**Finding the pressure that gives In5CuAgSn (P4mm) a chosen mean nearest-neighbour distance**

We want the pressure at which In5CuAgSn (P4mm) has a mean nearest-neighbour distance of 2.981 Å, with a tolerance of 0.001 Å. Each run is an r2SCAN calculation in VASP. Only the following settings can be used in a run: 0, 0.5, 1 and 1.5 GPa.

The first run, at 1.5 GPa, gives 2.974 Å.

The next run uses 1 GPa and gives 2.980 Å. This choice follows from two facts: the value so far is too low, and pressure usually brings the atoms closer together. This lies within the tolerance around the target, and the search is complete after two runs.